Which of 12 crystals that contain magnesium has an effective electron mass of 0.517 mₑ, within 0.010 mₑ? We compute the effective electron mass one candidate at a time with LAK in VASP 6.6.1. Below are the minimum direct gaps of the candidates, as found in earlier calculations.

```
candidate          minimum direct gap (eV)
SrMgS2 (R-3m)                        4.210
MgZn2SeS2 (P3m1)                     2.559
MgZn3O4 (Pmm2)                       1.868
BaMg2Sb2 (P-3m1)                     1.984
MgAl2O4 (R3m)                        5.696
Mg2Sb2O7 (C2/m)                      3.309
MgF2 (rutile)                        7.995
MgZnSe2 (P-4m2)                      2.745
MgGeN2 (P3m1)                        0.764
Mg5SeS4 (I-4m2)                      4.096
MgTe (wurtzite)                      3.224
Mg3ZnSe4 (P4/mmm)                    1.469
```

The choice is guided by earlier results for crystals that contain magnesium: where the minimum direct gap is larger, the effective electron mass is mostly larger. First up is Mg2Sb2O7: 0.361 mₑ. Below the target, hence MgAl2O4 next, whose minimum direct gap of 5.696 eV is larger. Result: 0.391 mₑ. Since the value is too low, we pick MgF2 with its larger minimum direct gap (7.995 eV) and obtain 0.522 mₑ. That is within tolerance. This crystal is the one looked for, and the search ends.